### Finding the share of Ga replaced by Al that gives GaAuTe2 (R3m) a target lattice parameter c

Which share of Ga replaced by Al brings the lattice parameter c of GaAuTe2 (R3m) to 7.5984 Å, within 0.0020 Å? The answer is sought with PET-MAD-S 1.6 in UPET. Calculations are available only at the following settings: 0, 33.3, 66.7 and 100 %.

At 33.3 %, the result is 7.5885 Å.

Since the result is too low and one run cannot tell the direction, a second run follows at 0 %. It gives 7.5979 Å. The search is complete, since the result now meets the target of 7.5984 Å within the tolerance. It used two runs.